Finding the share of Hf replaced by Zr that gives HfS2 (CdI2 type) a target band gap

At which share of Hf replaced by Zr does the band gap of HfS2 (CdI2 type) reach 1.182 eV, within 0.009 eV? We answer this with r2SCAN+D3(BJ) calculations in GPAW 26.7.0. Keep in mind that runs are possible only at 0, 25, 50, 75 and 100 %.

Our first calculation is at 75 %. It gives 1.167 eV. Too low. With only one point we do not yet know which way to move, so we run at 25 % and get 1.267 eV.

The target lies between the results at 25 % and 75 %, so we try 50 %, which lies between them. It gives 1.210 eV. Here the search ends without a match. The results for 50 % and 75 % lie on either side of 1.182 eV, and both are outside the tolerance. The better of the two is 75 %, at 1.167 eV. Linear interpolation puts the target at about 66 %.